Among 14 crystals that contain germanium, the task is to find a crystal whose formation energy is -2.321 eV/atom to within 0.100 eV/atom. The formation energy is calculated with RPBE, in SIESTA 5.4.2, candidate by candidate. Each candidate's mean atomic mass is known in advance:

```
candidate,structure,mean atomic mass (u)
SiGe2Sn,Cm,73.0
La3Ge2N3O4,Immm,55.7
ZnGeN2,P3m1,41.5
Li2ZnGe2O6,P2,29.1
V2SiGe3,Amm2,58.0
Co2Pt2Si3Ge,Pm,83.1
TiGe,rock salt,60.2
Zr2GeO6,C2,39.0
Si3GeO8,P3,23.7
SnGeSiC,P3m1,57.9
ZrGe2Sn,P-4m2,88.8
SrAl2Ge2,P-3m1,57.4
Mg3In3Ge2,Pm,70.3
ZrTiSiGe,Pm,60.0
```

For crystals that contain germanium, earlier data link a higher mean atomic mass to a higher formation energy in most cases, and this steers the selection.

Candidate one is Co2Pt2Si3Ge: -0.494 eV/atom.

Too high, so the search moves to a lower mean atomic mass and takes ZnGeN2, with 41.5 u. The result is 0.019 eV/atom.

Contrary to the rule of thumb, the result for ZnGeN2 moves away from the target, so the mean atomic mass is only a rough guide. The search continues. As the value is above the target, Si3GeO8 is chosen next for its lower mean atomic mass of 23.7 u. It yields -2.257 eV/atom.

Close enough to -2.321 eV/atom, so this crystal is the one looked for.